## Matching a desired mean nearest-neighbour distance across crystals that contain copper

To find a crystal among 11 crystals that contain copper with a mean nearest-neighbour distance of 2.64 Å (within 0.03 Å), candidates were calculated one after another at the MACE-MPA-0 level using MACE.

For every candidate, the mean atomic mass was available beforehand and is given below.

| candidate | mean atomic mass (u) |
|---|---|
| Cu3SbS4 (I-42m) | 55.08 |
| Cu3Ag3Sn2 (P-6m2) | 93.96 |
| MgCu2SiSe3S (Cm) | 56.06 |
| CoCuAs4 (P-1) | 70.36 |
| Mg2ZnCuO4 (Pm) | 30.19 |
| KLi2CuO2 (I4mm) | 24.75 |
| InCuSn2 (P-6m2) | 103.95 |
| Al2CuRu3 (P4/mmm) | 70.12 |
| AlCuAg2 (P3m1) | 76.57 |
| Zn2CdCu2O5 (R3m) | 45.03 |
| AlCuSe2 (I-42d) | 62.12 |

Earlier results for crystals that contain copper show that those with a higher mean atomic mass mostly have a larger mean nearest-neighbour distance. This guides the choice among the candidates.

We began with AlCuSe2, whose mean nearest-neighbour distance comes out as 2.43 Å. As the result is too low, AlCuAg2 was taken next because of its higher mean atomic mass, 76.57 u, and it gives 2.64 Å. With this result, the search has found the crystal it was looking for, after two runs.